# Finding a crystal with a chosen longitudinal speed of sound among crystals of space group Pm-3m

Problem: among 11 crystals of space group Pm-3m, find one with a longitudinal speed of sound within 0.200 km/s of 8.288 km/s. Method: MACE-MPA-0, in MACE 0.3.16, calculating one candidate after another.

The table below lists the volume per atom for each candidate, taken from earlier calculations.

```
candidate  volume per atom (Å³)
TiNb3C4                    11.1
Ca3SbN                     23.1
Ca3AsN                     21.6
Y4Bi3Sb                    31.5
Ti3InN4                    10.5
Ca3BiN                     23.8
Sc3InN                     17.9
MgCd3O4                    12.9
Na4ClF3                    16.5
Hf4O                       18.0
Sr3NiO4                    15.9
```

We can be guided by a trend seen before in crystals of space group Pm-3m: those with a larger volume per atom mostly have a lower longitudinal speed of sound. For the first candidate, Ca3BiN, we obtain a longitudinal speed of sound of 4.664 km/s. The result is below the target. The next candidate should have a smaller volume per atom, so we take Ti3InN4 (10.5 Å³) and obtain 8.221 km/s. We have found the crystal we were looking for, which ends the search.